### Finding the share of Ti replaced by Nb that gives TiB2 (P6/mmm) a target Debye temperature

At which share of Ti replaced by Nb does the Debye temperature of TiB2 (P6/mmm) come to 1221.70 K, within 20.00 K? This is determined here with PBEsol calculations carried out in Quantum ESPRESSO 7.5. For this question, the available settings are 0, 33.3, 66.7 and 100 %. Runs at any setting in between cannot be made.

The search begins at 100 %, where the result is 894.65 K.
The search began at one of the two extreme settings, and the value obtained there was too low. This leaves only the settings on a single side as options, and 66.7 % was run next. It gave 990.27 K.
This moved towards the target without reaching it. Continuing in the same direction, a run at 0 % gives 1233.19 K.
With this result the target of 1221.70 K is met within the tolerance, and the search ends.

All runs described in this section appear in the following table, listed in the sequence in which they were made.

\begin{tabular}{lr}
\hline
share replaced (\%) & elastic Debye temperature (K) \\
\hline
100 & 894.65 \\
66.7 & 990.27 \\
0 & 1233.19 \\
\hline
\end{tabular}